We search 8 crystals of space group R32 for one with a band gap of 6.19 eV, within 0.20 eV. One candidate at a time is calculated with PBE+D3(BJ) in GPAW 26.7.0. Before these calculations, the structures had been relaxed with PBEsol, which is a different method. We already know the mean atomic mass of each candidate. These values are listed here.

\begin{tabular}{lr}
\hline
candidate & mean atomic mass (u) \\
\hline
KBe2BO3F2 & 17.10 \\
LiBe2BO3F2 & 13.53 \\
AlInO3 & 37.96 \\
Al7Te10 & 86.17 \\
AlGaO3 & 28.94 \\
Al3GaO6 & 24.67 \\
Au5Sb & 184.44 \\
Mg6P3BrCl2 & 32.46 \\
\hline
\end{tabular}

The choice is guided by earlier results for crystals of space group R32. In these, the crystals with a higher mean atomic mass mostly have a smaller band gap.

First, Al7Te10 is calculated. The result is a band gap of 1.46 eV.

This is too low, so the next candidate should have a lower mean atomic mass. We take LiBe2BO3F2, whose mean atomic mass is 13.53 u. It gives 6.29 eV.

No further crystals need to be checked, because this result is within the tolerance. This crystal is the one that was looked for.